This search looks for the share of Sc replaced by Ga that gives Sc2O3 (R-3c) a density of 4.954 g/cm³, within 0.100 g/cm³. All runs use PBE in the unnamed plane-wave code. Only a fixed set of settings is available for runs, namely 0, 37.5, 50, 75 and 100 %.

The first run, at 75 %, gives 5.524 g/cm³. The value is too high, but one run does not show the direction. We try 50 % next and get 4.929 g/cm³. That lands within the tolerance, so we are done after two runs. If we interpolate between the runs, the value would be exactly 4.954 g/cm³ at about 51.1 %.